Worked exercise: setting the mean nearest-neighbour distance of Ti2TaMo3 (Cmmm) through the biaxial strain in the (001) plane

Task: find the biaxial strain in the (001) plane that gave Ti2TaMo3 (Cmmm) a mean nearest-neighbour distance of 2.681 Å, to within 0.002 Å. The calculations were done with PET-OMAD-S in UPET. Only -2, -1, 0, +1 and +2 % were open to calculation, so the answer had to be chosen from among these values.

The first run, at 0 %, gave 2.667 Å. Too low, but one run alone did not reveal which way to move. A run at -2 % followed and gave 2.691 Å. Drawing a straight line through the last two results, we estimated the target at about -1.2 %. We ran at -1 %, the nearest available setting, and obtained 2.681 Å. With the result inside the tolerance around the target of 2.681 Å, the search finished after three runs.